How I picked one of the crystals of space group R3 for its minimum direct gap

I searched 10 crystals of space group R3 for a minimum direct gap of 3.275 eV, with a tolerance of 0.100 eV, calculating one candidate at a time with PBEsol in CP2K.

From earlier calculations I already had the mean nearest-neighbour distance of each candidate:

| candidate | mean nearest-neighbour distance (Å) |
|---|---|
| ZnCdSi2S6 | 2.29 |
| ScAl2GaS6 | 2.40 |
| Ti3WPb3O12 | 1.89 |
| Sc2AlGaSe6 | 2.59 |
| Mg2TiGeO6 | 1.91 |
| ZnCdSi2Se6 | 2.44 |
| Ge7Te6Se | 2.79 |
| ZnCdSi2O6 | 1.85 |
| HfZn2SnO6 | 2.00 |
| Al2GaInO6 | 1.92 |

Earlier results for crystals of space group R3 suggest that the minimum direct gap is mostly smaller when the mean nearest-neighbour distance is larger. That guided my choice.

The first run, on Ti3WPb3O12, gives 3.524 eV.

Since the value is too high, the next choice is HfZn2SnO6, whose mean nearest-neighbour distance is larger at 2.00 Å. The result is 2.399 eV.

Fitting a straight line to the last two results, the target should be at a mean nearest-neighbour distance of roughly 1.91 Å. The closest remaining candidate is Mg2TiGeO6 (1.91 Å), which gives 3.243 eV.

So this is the crystal I was looking for.